SrSnO3 (Imma): minimum direct gap against pressure

The question is what pressure brings the minimum direct gap of SrSnO3 (Imma) to 2.37 eV, give or take 0.03 eV. It is settled by PBEsol calculations in GPAW 26.7.0. The choice is restricted to 0, 2.5, 5, 7.5 and 10 GPa.

The first run, at 5 GPa, gives 2.24 eV. Too low. The direction is not yet known, so a second run is made at 10 GPa. It gives 2.52 eV.

A straight line through the last two runs reaches the target at about 7.3 GPa. The nearest available setting, 7.5 GPa, gives 2.38 eV. That meets the target of 2.37 eV within the tolerance, so no further runs are needed.